Among 12 crystals that contain phosphorus, we look for an estimated Vickers hardness of 4.33 GPa, give or take 0.10 GPa. The candidates are calculated one after another using MACE-MPA-0 in MACE 0.3.16.

The table below lists the bulk modulus for every candidate, taken from earlier calculations.

| candidate | bulk modulus (GPa) |
|---|---|
| Ga4In4As5P3 (P3m1) | 59 |
| In4Sb2AsP (Cm) | 46 |
| Al3In2As4P (Cm) | 70 |
| In2PN (P3m1) | 82 |
| Al2B2SbP3 (Fmm2) | 87 |
| B4PN3 (P-43m) | 222 |
| Al3As2P (I-4m2) | 88 |
| AlIn5As2P4 (P3m1) | 63 |
| Al7As3P4 (R3m) | 90 |
| Ga4SbAsP2 (Cm) | 63 |
| GaIn4As4P (I-4m2) | 57 |
| GaIn3Sb2P2 (Amm2) | 50 |

In earlier results for crystals that contain phosphorus, bulk modulus and estimated Vickers hardness mostly rise together: a higher bulk modulus tends to mean a higher estimated Vickers hardness.

The search begins with Ga4In4As5P3, which gives 4.07 GPa. Since the result is below the target, we pick a crystal with a higher bulk modulus, namely AlIn5As2P4 (63 GPa). It gives 4.09 GPa. Too low. We move to In2PN, whose bulk modulus is higher at 82 GPa, and get 4.35 GPa. That meets the target of 4.33 GPa, and this crystal is the one we were after.